**Finding the pressure that gives Al2O3 (R-3c) the wanted shear modulus**

This search looks for the pressure that gives Al2O3 (R-3c) a shear modulus of 157.2 GPa, within 0.4 GPa. All runs use PET-OMAD-S in UPET. Only a fixed set of settings is available for runs, namely 0, 1.5, 3, 4.5 and 6 GPa.

The first result, at 4.5 GPa, is 159.3 GPa. The value is too high, but one run does not show the direction. We try 3 GPa next and get 157.2 GPa. That lands within the tolerance, so we are done after two runs.